Required biaxial strain in the (0001) plane for a given in-plane stress of GaGe2SbTe5 (P3m1)

For GaGe2SbTe5 (P3m1) I looked for the biaxial strain in the (0001) plane that gives an in-plane stress of -1.1 GPa, accepting a deviation of up to 0.1 GPa. The calculations were done with rev-vdW-DF2 in VASP 6.6.1. The settings open to me are -1.5, -0.75, +0.75 and +1.5 %. Nothing in between can be run.

The first run, at +0.75 %, gives 0.5 GPa. Status: the value is too high. From physics, more stretching needs more tensile stress. I therefore ran -0.75 % next, which returned -0.5 GPa.

From the last two runs, a linear estimate points to about -1.65 %, so I chose -1.5 % as the nearest available setting. It gives -1.1 GPa. This is close enough to the target of -1.1 GPa, and the search ends after three runs.